## Tuning the minimum direct gap of GaSe (P6_3mc) through the number of layers

To find out at which number of layers the minimum direct gap of GaSe (P6_3mc) equals 2.9 eV to within 0.1 eV, a series of HSE06@PBE calculations was run in GPAW 26.7.0. Before these calculations, the structures of the crystals had been relaxed with a different method, PBE+D3(BJ). Only the settings 1, 2, 3 and 4 layers were available for the runs.

The search begins at 2 layers, where the result is 2.3 eV.
Since the value is too low and a single run cannot tell which direction to move in, a second run at 4 layers was needed, and it gives 1.8 eV.
Since the last change moved the value away from the target, I went to the other side instead, to 1 layer, where the result is 2.9 eV.
This is close enough to the target of 2.9 eV, so the search ended after three runs.